### Films that contain hafnium: search by density of states near the Fermi level

Among 12 films that contain hafnium, a crystal is sought whose density of states near the Fermi level is 0.45 states/eV per atom ± 0.02 states/eV per atom. Candidates are calculated one by one with PBE in the unnamed code. Known mean nearest-neighbour distance of the candidates (earlier calculations):

| candidate | crystal structure | film | mean nearest-neighbour distance (Å) |
|---|---|---|---|
| HfTiSbP(11-20) | P6_3mc | 9.3 Å | 2.5095 |
| Zr2Hf2N3(11-20) | R3m | 4.8 Å | 2.1108 |
| ZrHf3N4(100) | Imm2 | 6.3 Å | 2.1418 |
| HfC(001) | rock salt | 11.6 Å | 2.2803 |
| Hf4MnCuPt2(110) | – | 9 Å, Mn at the surface | 2.6668 |
| HfPtBi(110) | I4mm | 7.2 Å | 2.8163 |
| Hf3CN2(110) | I4/mmm | 4.6 Å | 2.2142 |
| Zr3HfNb2C3N3(10-10) | P31m | 9.5 Å | 2.1595 |
| ZrHf3Si4(100) | – | 14 Å, Zr at the surface | 2.5730 |
| Hf2Cd(001) | I4/mmm | 13.7 Å | 3.0748 |
| HfNbO4(100) | Pmmn | 5.4 Å | 2.0385 |
| Hf2InC(10-10) | P6_3/mmc | 5.8 Å | 2.4482 |

Rule from earlier results, limited to films that contain hafnium: a larger mean nearest-neighbour distance mostly goes with a higher density of states near the Fermi level. This rule guides the choice.

Run 1: HfNbO4(100), 0.31 states/eV per atom.

The result falls short of the target. The next candidate has a larger mean nearest-neighbour distance: Hf3CN2(110) (2.2142 Å), giving 0.46 states/eV per atom.

With this result the crystal matches the target of 0.45 states/eV per atom within the tolerance, and the search stops.